The aim is to find, among 10 crystals of the CdI2 type, one with a density of 4.4 g/cm³ within 0.3 g/cm³. Candidates are calculated one by one using PBE in VASP.

Each candidate's mean atomic mass has already been determined and is shown in the following table.

```
candidate  mean atomic mass (u)
Sr2Ga                     81.65
Al2Cu                     39.17
ReP2                      82.72
Y2F                       65.60
Fe2Pt                    102.26
SiGe2                     57.78
Be2H                       6.34
ScAl2                     32.97
PtSb2                    146.20
Dy2H                     108.67
```

The search draws on a trend seen in earlier results for crystals of the CdI2 type, where a higher mean atomic mass mostly comes with a higher density. First, ReP2 is calculated, giving 9.7 g/cm³. The result lies above the target. We therefore move to a lower mean atomic mass and try ScAl2 (32.97 u), which gives 2.8 g/cm³. The last two results, joined by a straight line, indicate a mean atomic mass of around 44.51 u. The closest candidate still available is Al2Cu (39.17 u). Its result is 4.3 g/cm³. This crystal meets the target of 4.4 g/cm³, which concludes the search after three runs.